**Finding the strain along [001] under uniaxial stress that gives AlGaB2N4 (Cm) a chosen uniaxial stress**

We want to find the strain along [001] under uniaxial stress at which AlGaB2N4 (Cm) has a uniaxial stress of -14.6 GPa, give or take 1.0 GPa. To do so, we run calculations with PBEsol in VASP 6.6.1. Only the following settings can be computed: -3, -1.5, +1.5 and +3 %.

The first run, at -1.5 %, gives -7.3 GPa.

With the current result too high, physics offers a clear hint: more stretching needs more tensile stress. Following that hint, the search moves to -3 %, which gives -14.6 GPa.

That result lies within the tolerance, and the search ends here, after two runs.